### Locating a wanted Debye temperature among crystals of space group P4/mmm

The Debye temperature of 14 crystals of space group P4/mmm is calculated one by one with PET-OMAD-S in UPET until one comes within 20 K of 245 K. For each candidate, the volume per atom is already known from earlier calculations and is given below.

| candidate | volume per atom (Å³) |
|---|---|
| CdPtTeSe | 21.68 |
| Ge2Sn2TeSe3 | 25.18 |
| SrCuO2 | 12.93 |
| WS2O | 20.62 |
| NbCu | 14.51 |
| CsPbBrCl2 | 37.11 |
| TaNb2Ru3 | 15.49 |
| ReWO6 | 13.49 |
| ZnSnSe2 | 22.36 |
| TiNbCN | 10.23 |
| MgZnO2 | 9.55 |
| Ca2CdCuS4 | 19.89 |
| Al2CuRu | 12.99 |
| AlGaBi2 | 24.82 |

Since earlier results for crystals of space group P4/mmm show that those with a larger volume per atom mostly have a lower Debye temperature, the volume per atom of each candidate offered a guide to where its Debye temperature would lie. The first candidate is Ca2CdCuS4, and its Debye temperature comes out as 355 K. The result is too high. Turning to a larger volume per atom, the next candidate is AlGaBi2 (24.82 Å³), which gives 127 K. The last two results, joined by a straight line, point to a volume per atom of about 22.27 Å³. Running ZnSnSe2 (22.36 Å³), the nearest remaining, gives 238 K. This crystal is the one that was looked for, and the search ends after three runs.